Which of 12 crystals of space group R-3c has a maximum atomic spin moment of 6.8 μB, within 0.2 μB? Maximum atomic spin moment is calculated for one candidate at a time with PBE+U in VASP.

The table lists the volume per atom of every candidate, taken from earlier calculations.

| candidate | volume per atom (Å³) |
|---|---|
| EuIr3Ge7 | 17.66 |
| CoIrPb3O6 | 14.93 |
| CoCuF3 | 12.10 |
| Sr3AlCoO6 | 12.69 |
| Sr3FeRuO6 | 13.89 |
| CaNi2B2O7 | 13.92 |
| Mg3TlNiO6 | 11.28 |
| Ba3MnCrO6 | 15.52 |
| BaMnB2O6 | 12.17 |
| Eu2Al3Hg6 | 24.07 |
| Sr3TiFeO6 | 13.93 |
| Ba3MnCoO6 | 14.89 |

Earlier results for crystals of space group R-3c show that those with a larger volume per atom mostly have a larger maximum atomic spin moment. This guides the choice of candidates.

Candidate 1: Ba3MnCoO6, result 4.2 μB. Below target. A candidate with a larger volume per atom is taken: EuIr3Ge7, volume per atom = 17.66 Å³, giving 6.7 μB. The result matches 6.8 μB, so this crystal is the one sought. The search ends after two runs.